Screening crystals of space group R3 for a chosen shear modulus

Which of 9 crystals of space group R3 has a shear modulus of 70 GPa, within 2 GPa? To answer this, we calculate the shear modulus of one candidate after another with MACE-MPA-0+D3(BJ) in MACE 0.3.16.

Earlier work has established the volume per atom of all candidates. The values are as follows.

```
candidate      volume per atom (Å³)
Cd2GeSnO6                    11.504
ScGa3O6                      10.284
ScIn3O6                      12.699
ScAl3O6                       9.256
Al3GaSe6                     20.409
Cd2SiSnO6                    11.854
YSc2InO6                     12.788
Zn4SiGeSn2O12                10.313
AlIn3O6                      11.682
```

Since earlier results for crystals of space group R3 show that a larger volume per atom mostly accompanies a lower shear modulus, we let the volume per atom guide the choice.

1. For Cd2GeSnO6, the first candidate, the shear modulus is found to be 77 GPa.
2. The value lies above the target, which points to a crystal with a larger volume per atom. For YSc2InO6, with 12.788 Å³, the result is 70 GPa.

This meets the requirement, and the search is complete after two runs.